## Search among crystals that contain silicon for a target mean nearest-neighbour distance

Which of 9 crystals that contain silicon has a mean nearest-neighbour distance of 1.6278 Å, within 0.0200 Å? The mean nearest-neighbour distance is calculated with MACE-MPA-0 in MACE, one candidate at a time. The candidates and their known mean atomic mass are as follows.

```
candidate   structure  mean atomic mass (u)
V2MnSi        Heusler                    46
NiPtSi2        Pmc2_1                    77
NiPdSi2        Pmn2_1                    55
CaZrCo4Si4       C2/m                    48
Si3Ge2C          P3m1                    40
Si3GeO8          P321                    24
SiPb3O8          Cmmm                    65
Ca2SiO4        P2_1/c                    25
FeCoSi4         Fd-3m                    38
```

Within crystals that contain silicon, earlier results show mean atomic mass and mean nearest-neighbour distance mostly rising together, a higher mean atomic mass with a larger mean nearest-neighbour distance. This guides the search.

1. The search starts with CaZrCo4Si4, which gives 2.3815 Å.
2. This is too high, so the next candidate has a lower mean atomic mass: Si3GeO8, with 24 u. It gives 1.6330 Å.

That is close enough to the target, and this crystal is the one looked for.